Here the search runs over 8 crystals with the wurtzite structure: the aim is an effective hole mass of 0.71 mₑ, within 0.02 mₑ, and each candidate is calculated on its own with LDA in FLEUR. Each structure had first been relaxed with PBEsol, a separate method from that used for the calculations themselves.

Earlier calculations already give the band gap of each candidate, as the table below shows.

```
candidate  band gap (eV)
BN                   4.9
CdSe                 0.4
LiCl                 5.6
BAs                  1.1
AgCl                 0.9
CdTe                 0.5
CdS                  0.9
BP                   0.9
```

Previous results for crystals with the wurtzite structure suggest a useful rule: where the band gap is larger, the effective hole mass is mostly larger too. The search makes use of this.

We start with AgCl, which gives 0.67 mₑ. Too low, so we turn to a larger band gap, choosing BAs (1.1 eV), which gives 0.30 mₑ. BAs goes the wrong way, which shows that the band gap alone does not decide the outcome. The search continues. Since the value is below the target, a crystal with a larger band gap comes next. BN, whose band gap is 4.9 eV, yields 0.70 mₑ. This crystal is the one the search set out to find.